Elastic constant C12 across crystals that contain lead

Using SevenNet-l3i5 in SevenNet, candidates from 15 crystals that contain lead are calculated one after the other until one has an elastic constant C12 within 3.0 GPa of 45.8 GPa.

From earlier runs, the mean nearest-neighbour distance of each candidate is as follows.

```json
[
  {"candidate": "Sr2ZrPbO6 (P4/mmm)", "mean nearest-neighbour distance (Å)": 2.28},
  {"candidate": "ZrSnPb2O6 (P4/mmm)", "mean nearest-neighbour distance (Å)": 2.24},
  {"candidate": "NaYPb2O6 (P4/mmm)", "mean nearest-neighbour distance (Å)": 2.28},
  {"candidate": "MgPbSeS (R3m)", "mean nearest-neighbour distance (Å)": 2.78},
  {"candidate": "Sr2HfPbO6 (P4/mmm)", "mean nearest-neighbour distance (Å)": 2.26},
  {"candidate": "Ge3Pb (P-4m2)", "mean nearest-neighbour distance (Å)": 2.58},
  {"candidate": "Zr2HfPb3O9 (P3m1)", "mean nearest-neighbour distance (Å)": 2.13},
  {"candidate": "Ba2RuPbO6 (P4/mmm)", "mean nearest-neighbour distance (Å)": 2.22},
  {"candidate": "GePb (wurtzite)", "mean nearest-neighbour distance (Å)": 2.79},
  {"candidate": "SnPbSeO2 (P4/mmm)", "mean nearest-neighbour distance (Å)": 2.39},
  {"candidate": "Li2PbTeO6 (R3)", "mean nearest-neighbour distance (Å)": 1.99},
  {"candidate": "SrAl2PbO6 (P4/mmm)", "mean nearest-neighbour distance (Å)": 2.07},
  {"candidate": "SiGe2Pb (P-4m2)", "mean nearest-neighbour distance (Å)": 2.53},
  {"candidate": "PbTiO3 (cubic perovskite)", "mean nearest-neighbour distance (Å)": 2.15},
  {"candidate": "ZnRePb2O6 (Fm-3m)", "mean nearest-neighbour distance (Å)": 2.13}
]
```

Guiding the choice: in earlier results for crystals that contain lead, those with a larger mean nearest-neighbour distance mostly had a lower elastic constant C12.

A first calculation on ZrSnPb2O6 returns 119.3 GPa. The result lies above the target, so the search moves to a larger mean nearest-neighbour distance. MgPbSeS, at 2.78 Å, gives 37.8 GPa. With the value too low, Ge3Pb comes next for its smaller mean nearest-neighbour distance of 2.58 Å, and it gives 38.9 GPa. Since this falls short, a candidate with a smaller mean nearest-neighbour distance is chosen: SiGe2Pb (2.53 Å), which returns 46.7 GPa. That matches the target within tolerance, and the search ends with this crystal.